Among 12 crystals that contain oxygen, we seek one whose density is 4.81 g/cm³, within 0.20 g/cm³. Calculations with CHGNet 0.3.0 in the chgnet package check the candidates one at a time.

For each candidate, the table shows its known mean atomic mass.

```
candidate  structure  mean atomic mass (u)
ZnCdCo4O8      F-43m                    39
KScSn2O6      P4/mmm                    42
Li2TiWO6        Pmm2                    34
Nb2O5           C2/c                    38
Lu2O3            R-3                    80
MgV2O6          C2/m                    25
Hf2WSiO8          P2                    58
La2AlRuO6     P4/mmm                    50
IrWO4         I4_1md                    73
NiSnO3           R-3                    45
Lu2Si2O7        C2/m                    47
Hf2SiPbO8         P2                    60
```

The choice follows a trend seen in earlier results for crystals that contain oxygen. In these crystals, the density mostly rises with the mean atomic mass. A higher mean atomic mass usually means a higher density.

For Lu2Si2O7, the first candidate, the density is 6.16 g/cm³.

The result is above the target. We turn to a crystal with a lower mean atomic mass: ZnCdCo4O8, at 39 u. Its result is 6.15 g/cm³.

To bring the value down, we need a lower mean atomic mass. MgV2O6 has 25 u and gives 2.95 g/cm³.

Draw a straight line through the last two points. It reaches the target at a mean atomic mass of roughly 33 u. Li2TiWO6, at 34 u, is the closest match left. It gives 4.68 g/cm³.

This crystal is the one that was sought, and the search stops.